Using HSE06@PBE in GPAW 26.7.0, we search for the strain along [001] under uniaxial stress at which the minimum direct gap of NaBiO2 (C2/c) lies within 0.006 eV of 1.908 eV. The calculations were done on structures relaxed beforehand with a separate method, PBE. Only the settings -1.5, -0.75, 0, +0.75 and +1.5 % are open to calculation, so the search proceeds over this list alone.

The first run, at 0 %, gives 1.969 eV. This is too high, and a single run does not tell us which way to go, so we make a second run at +0.75 %. It gives 1.938 eV. The straight line through the two latest runs meets the target at about +1.48 %. Taking the nearest available setting, +1.5 %, we find 1.905 eV. So +1.5 % is the answer, with a value of 1.905 eV, reached after three runs.